## Screening crystals that contain aluminium for a wanted value of the maximum zone-centre phonon frequency without LO shift

Target: a maximum zone-centre phonon frequency without LO shift of 461.90 cm⁻¹, within 20.00 cm⁻¹, among 12 crystals that contain aluminium. Method: MACE-MPA-0 in MACE, one candidate per run. The following table lists the candidates with their mean atomic mass, which is known beforehand.

| candidate | mean atomic mass (u) |
|---|---|
| Al3Fe4 (I4/mmm) | 43.48 |
| Ti3AlN4 (C2/m) | 28.33 |
| AlGaIn2O6 (R3) | 42.23 |
| TaAl3Cu2 (P4mm) | 64.83 |
| AlNiRh (P3m1) | 62.86 |
| Al8AsP7 (Pmm2) | 31.72 |
| AlSb2P3 (P-6m2) | 60.57 |
| Li2AlPd (F-43m) | 36.82 |
| MgZrAl2O6 (R32) | 26.55 |
| AlGa3S6 (R3) | 42.85 |
| Al6As2C3 (R-3m) | 31.62 |
| Al2Ga3InP3N3 (P31m) | 42.74 |

Among crystals that contain aluminium, a higher mean atomic mass has mostly gone together with a lower maximum zone-centre phonon frequency without LO shift in earlier results. The search uses this as a guide. The first candidate is Al6As2C3, with a maximum zone-centre phonon frequency without LO shift of 767.78 cm⁻¹. The value is too high, so the search turns to a higher mean atomic mass: AlSb2P3, at 60.57 u, gives 303.43 cm⁻¹. The value is too low, so the search turns to a lower mean atomic mass: AlGa3S6, at 42.85 u, gives 339.90 cm⁻¹. The value is too low. We move to a lower mean atomic mass and take Al8AsP7 (31.72 u), which gives 460.04 cm⁻¹. The deviation is within the tolerance. The crystal sought has therefore been found after four runs.